Which of 9 crystals that contain niobium has a density of 10.029 g/cm³, within 0.200 g/cm³? To find out, we calculate the density of one candidate after another with SevenNet-l3i5 in SevenNet.

Known values of the mean atomic mass for the candidates are collected in this table.

| candidate | mean atomic mass (u) |
|---|---|
| NbRu (CsCl type) | 97 |
| Sc2TaNbO8 (C2) | 41 |
| Hf2NbO6 (P-3m1) | 61 |
| TaNb2N3 (P-3m1) | 68 |
| ZrNbC (P3m1) | 65 |
| LuNbSiGeO8 (I-4m2) | 41 |
| HfNb3O8 (C2/m) | 49 |
| TaNbMoC3 (I4mm) | 68 |
| ZrNbPb2O6 (P4/mmm) | 69 |

In earlier results for crystals that contain niobium, crystals with a higher mean atomic mass were mostly found to have a higher density. This is taken into account when selecting the next candidate.

A first calculation, for HfNb3O8, yields 6.503 g/cm³.

To bring the value up, we go to a higher mean atomic mass. The candidate ZrNbPb2O6, at 69 u, gives 7.969 g/cm³.

Following a straight line through the last two results, the target should lie near a mean atomic mass of 97 u. The closest remaining candidate, NbRu at 97 u, gives 9.954 g/cm³.

Since this is within the tolerance of the target, no further crystals need to be examined.